We search 10 crystals of space group P-4m2 that contain oxygen for a band gap of 3.084 eV within 0.100 eV. The band gap of each candidate is calculated separately with HSE03 in the unnamed plane-wave code. The crystal structures had been relaxed beforehand with a different method, PBEsol.

For all candidates, the mean atomic mass is known in advance, as listed below.

| candidate | mean atomic mass (u) |
|---|---|
| TiNbO4 | 34.1 |
| CaZnO2 | 34.4 |
| ZnCdO2 | 52.4 |
| NbAlO4 | 30.6 |
| ZnCuO2 | 40.2 |
| LaNbO4 | 49.3 |
| ZrTiO4 | 33.8 |
| ScNbO4 | 33.6 |
| LuNbO4 | 55.3 |
| MgZnO2 | 30.4 |

Earlier results for crystals of space group P-4m2 that contain oxygen show that those with a higher mean atomic mass mostly have a smaller band gap. This guides the choice among the candidates.

The first candidate is MgZnO2, with a band gap of 3.456 eV. The result is above the target. A higher mean atomic mass is chosen next: ScNbO4, with 33.6 u, which gives 3.089 eV. This value is within the tolerance. The search ends with this crystal, after two runs.